## Tuning CdAs2O6 (P-31m) to a chosen minimum direct gap by varying the biaxial strain in the (0001) plane

We want to find the biaxial strain in the (0001) plane that brings the minimum direct gap of CdAs2O6 (P-31m) to 4.430 eV, give or take 0.030 eV, using HSE06@PBE in GPAW. The geometries used here come from an earlier relaxation with PBEsol. Runs can be done at -1.5, -0.75, 0, +0.75 and +1.5 %, but not at any setting in between or beyond.

A first calculation at 0 % yields 4.285 eV.

The value is below the target, but one run alone cannot tell us which way to move. A second run at −0.75 % gives 4.451 eV.

This lies within the tolerance, and we stop here after two runs.

Interpolation between the runs places exactly 4.430 eV at about −0.655 %.